Searching crystals that contain tin for a target formation energy

Which of 11 crystals that contain tin has a formation energy of -0.4194 eV/atom, within 0.0400 eV/atom? The formation energy is calculated with SOGGA11 in VASP 6.6.1 for one candidate at a time.

The following table reports the volume per atom of each candidate from earlier calculations.

| candidate | structure | volume per atom (Å³) |
|---|---|---|
| Be2GeSnP4 | I-4 | 18.5 |
| CuAuPd4Sn2 | Pmmm | 16.7 |
| Hf3SnO8 | P2 | 12.4 |
| Cu2GeSnP4 | I-4 | 20.1 |
| Si2Sn | I4_1/amd | 24.5 |
| Cd2SiSnP4 | I-4 | 23.5 |
| Zn2GeSnAs4 | I-4 | 24.1 |
| ZnSnAs2 | I-42d | 25.5 |
| Mg2GeSnP4 | I-4 | 23.5 |
| Hf3SnS8 | P2 | 22.6 |
| V2SnC | P6_3/mmc | 14.2 |

The choice of candidates is guided by earlier results for crystals that contain tin, in which a larger volume per atom mostly coincides with a higher formation energy.

For Cu2GeSnP4, the first candidate, the calculation gives -0.0397 eV/atom.

Too high a value calls for a smaller volume per atom, so Be2GeSnP4 (18.5 Å³) follows. It gives -0.3437 eV/atom.

From a linear estimate, the target corresponds to a volume per atom of about 18.1 Å³. The search continues with CuAuPd4Sn2, whose volume per atom of 16.7 Å³ is nearest, and obtains -0.4035 eV/atom.

The crystal therefore meets the requirement, and no further candidate is examined.